Which of 14 crystals that contain silicon has an effective electron mass of 0.561 mₑ, within 0.020 mₑ? I calculated the effective electron mass with GLLB-SC in GPAW, one candidate at a time. The structures used here were relaxed beforehand with r2SCAN.

For each candidate, the minimum direct gap is already known from earlier calculations. I collect these values in the following table.

| candidate | minimum direct gap (eV) |
|---|---|
| Si2GeO6 (C222) | 8.2 |
| Si3Sn3N8 (P-6) | 3.0 |
| Si4GePbN8 (Pm) | 3.1 |
| Be2SiSnP4 (I-4) | 2.0 |
| Si14GeSn (P-42m) | 0.6 |
| Si2Ge3Sn (Imm2) | 0.8 |
| SnSiO4 (Pc) | 6.5 |
| Si5Ge7N16 (P1) | 5.2 |
| SiO2 (C2/c) | 10.1 |
| SiGeO4 (Imm2) | 7.5 |
| Si7SnC8 (P3m1) | 3.2 |
| Si11GeN16 (P1) | 6.9 |
| SiO2 (I4/mmm) | 10.2 |
| Ba2SrSi6N2O12 (P3) | 8.4 |

Among crystals that contain silicon, earlier results show that those with a larger minimum direct gap mostly have a larger effective electron mass. I used this to guide the choice.

I started with Si5Ge7N16, which gives 0.363 mₑ.

That is too low, so I turned next to a crystal with a larger minimum direct gap: SiO2 (I4/mmm), whose minimum direct gap is 10.2 eV. It gives 0.635 mₑ.

A straight line through the last two results puts the target at a minimum direct gap of about 8.8 eV. Of the remaining candidates, Ba2SrSi6N2O12 comes nearest, at 8.4 eV. It gives 0.494 mₑ.

A straight line through the last two results puts the target at a minimum direct gap of about 9.3 eV. Of the remaining candidates, SiO2 (C2/c) comes closest (10.1 eV), and it gives 0.579 mₑ.

This crystal is the one I was looking for.